### Pressure needed for a given volume per atom of SiC (P6_3mc)

For SiC (P6_3mc), the pressure is adjusted until the volume per atom comes to 9.99 Å³, within 0.02 Å³. The volume per atom is calculated with Tersoff in LAMMPS. Runs are available only at 0, 3, 6 and 9 GPa.

The first setting is 0 GPa. It gives 10.36 Å³.

The last result was too high. The next setting was chosen on the side indicated by a known effect. That effect is that pressure lowers the volume per atom. With 6 GPa, the value is 10.10 Å³.

A straight line through the last two runs reaches the target at about 8.5 GPa. The nearest available setting is 9 GPa. It gives 9.98 Å³.

The target of 9.99 Å³ is reached within the tolerance. The search ends here after three runs.